You wanted to know which of the 14 crystals of three elements has an effective hole mass of 2.3 mₑ, within 0.1 mₑ. Since the effective hole mass has to be calculated for one candidate at a time, I ran them one after another with RPBE in VASP. For each candidate, the minimum direct gap is known from earlier calculations. Here they are:

```
candidate         minimum direct gap (eV)
Al5InAs6 (P31m)                       1.3
Sc2SO2 (I4/mmm)                       2.3
ZrSiC2 (P3m1)                         0.9
B2PN (P-4m2)                          0.5
TaGaC2 (P6_3mc)                       1.4
LiNbO3 (R3c)                          3.5
Sc2SeO2 (I4/mmm)                      2.0
LuTaO4 (P-4m2)                        2.8
Sr2ZrO4 (I4/mmm)                      3.4
Al5InP6 (P31m)                        2.1
AlBP2 (P3m1)                          1.2
Si2N2O (Cmc2_1)                       5.0
SnC2O6 (C222)                         2.0
Zn2TeSe (P3m1)                        0.5
```

Since earlier results for crystals of three elements show that a larger minimum direct gap mostly comes with a larger effective hole mass, I let this guide the choice.

My first choice was Al5InAs6, and its effective hole mass turned out to be 0.2 mₑ.

This was too low, which called for a larger minimum direct gap. I chose Si2N2O at 5.0 eV, and the result was 2.3 mₑ.

That makes this crystal the one being looked for, and the search stops here.